# Which strain along [0001] under uniaxial stress gives NaNbO3 (R3c) the wanted minimum direct gap

Which strain along [0001] under uniaxial stress puts the minimum direct gap of NaNbO3 (R3c) at 2.79 eV, allowing 0.01 eV either way? Runs with optB86b-vdW in VASP 6.6.1 provide the answer. These calculations start from structures relaxed with PBE. The calculations could be run only at -1.5, -0.75, 0, +0.75 and +1.5 %.

The search begins at 0 %, which gives 2.85 eV. The result lies above the target. A second run, at +0.75 %, is needed to find the direction. It yields 2.88 eV. The last two runs define a straight line. It hits the target at roughly -1.50 %. At -1.5 %, the nearest setting, the value is 2.79 eV. That counts as a match for 2.79 eV. The search stops after three runs.